## A target surface energy among films with (010) faces that contain boron

Among 13 films with (010) faces that contain boron, we seek one with a surface energy of 3.3 J/m² within 0.1 J/m². The calculations use MACE-MPA-0 as implemented in MACE, one candidate at a time.

For each candidate, the mean nearest-neighbour distance is known from previous calculations. These values are shown below.

```
candidate      crystal structure    film  mean nearest-neighbour distance (Å)
FeNiB(010)                  Ima2   7.5 Å                                2.040
AlB3P2N2(010)                 Cm   7.6 Å                                1.682
CoB(010)                    Pnma   9.1 Å                                1.956
TiNbB2(010)                 Amm2   6.6 Å                                2.053
CuRuBC(010)                 Amm2   3.5 Å                                1.887
AlBN2(010)                    Cm   6.7 Å                                1.554
NbWB2(010)                  Amm2   6.4 Å                                2.065
LaBO3(010)                P2_1/m  10.3 Å                                1.579
ScNb2VB4(010)               Amm2   8.3 Å                                2.058
FeB4(010)                   Pnnm   7.9 Å                                1.730
MnFeB2(010)               Pmc2_1   4.0 Å                                1.876
FeNiB2(010)                 Amm2   4.4 Å                                1.931
FeCoB(010)                  Pbcm  10.1 Å                                2.062
```

In earlier results for films with (010) faces that contain boron, a larger mean nearest-neighbour distance usually accompanies a higher surface energy. Candidates are chosen with this in mind.

1. We start with AlB3P2N2(010), which gives 0.7 J/m².
2. Since the value is below the target, we try FeCoB(010), with a larger mean nearest-neighbour distance of 2.062 Å. This gives 3.3 J/m².

It matches 3.3 J/m² within the tolerance. The search ends after two runs.